Calculations with PBEsol in the unnamed plane-wave code are used to establish the biaxial strain in the (010) plane that gives ZrCu (Cm) a volume per atom of 17.09 Å³, to within 0.05 Å³. Calculations are available only at the settings -3, -1.5, 0, +1.5 and +3 %.

The search is begun at 0 %, where 16.87 Å³ is found. A value that is too low has been obtained up to this point. Given that stretching a crystal usually gives it more volume, the next run is made at +3 %. The result is 17.34 Å³.

The last two runs, joined by a straight line, put the target at roughly +1.4 %. The run is made at +1.5 %, the nearest available setting, and gives 17.12 Å³. The tolerance is met, and no further runs are needed. In all, three runs were made.

The runs described above are listed below in the order in which they were carried out.

```json
[
  {"strain (%)": 0, "volume per atom (Å³)": 16.87},
  {"strain (%)": 3, "volume per atom (Å³)": 17.34},
  {"strain (%)": 1.5, "volume per atom (Å³)": 17.12}
]
```